Among 10 crystals that contain germanium, a crystal with a maximum instantaneous d-shell moment of 0.999 μB within 0.070 μB is sought. The candidates are calculated one after another with PBEsol+DMFT in w2dynamics 1.1.5 on the bands of Quantum ESPRESSO 7.5. The crystal structures had previously been relaxed with r2SCAN. The DMFT results are for the paramagnetic state at 600 K. Values of the maximum lasting d-shell moment are available from earlier calculations for all candidates and are collected in the table below.

| candidate | max. lasting moment of a d shell (μB) |
|---|---|
| CoPtSiGe (Pmc2_1) | 0.068 |
| TaNbGe (I4/mmm) | 0.104 |
| Ga4Co6GeSn3 (C2) | 0.289 |
| Fe2Co3Ge (P-3m1) | 2.556 |
| RuGe (P2_13) | 0.085 |
| Cr3Ge (P6_3/mmc) | 0.317 |
| VCo2Ge2 (I4/mmm) | 2.375 |
| GaRu3Ge2 (P-6m2) | 0.369 |
| Ni2Si3Ge (Pn-3m) | 0.036 |
| PdGe (Pnma) | 0.018 |

For crystals that contain germanium, it is known from earlier results that the maximum instantaneous d-shell moment is mostly larger where the maximum lasting d-shell moment is larger. This relation served as a guide in the search.

A value of 1.468 μB is found for the first candidate, RuGe. This result is too high, so a crystal with a smaller maximum lasting d-shell moment is taken next: PdGe, with a maximum lasting d-shell moment of 0.018 μB. It gives 0.779 μB. This result is too low, so a crystal with a larger maximum lasting d-shell moment is taken next: CoPtSiGe, with a maximum lasting d-shell moment of 0.068 μB. It gives 1.337 μB. The value is too high, and Ni2Si3Ge, having a smaller maximum lasting d-shell moment of 0.036 μB, is therefore examined. It gives 0.973 μB. This crystal meets the target within the tolerance and is thus the one being looked for.